## Search for the thickness of a hydrogen-capped film with (001) faces that gives Si (diamond) the wanted band gap

Calculations with PBE (VASP 6.6.1) were used to establish which thickness of a hydrogen-capped film with (001) faces brings the band gap of Si (diamond) to 2.26 eV, with a tolerance of 0.07 eV. Runs are restricted to 4.1, 9.6, 15 and 20.5 Å.

Starting at 9.6 Å, the calculation yields 1.32 eV. To see which way to move from a value that is too low, the setting is changed to 15 Å, where the result is 1.00 eV. Reversing direction after the last step, the calculation at 4.1 Å gives 2.30 eV. This lies within the tolerance, so the search ends here.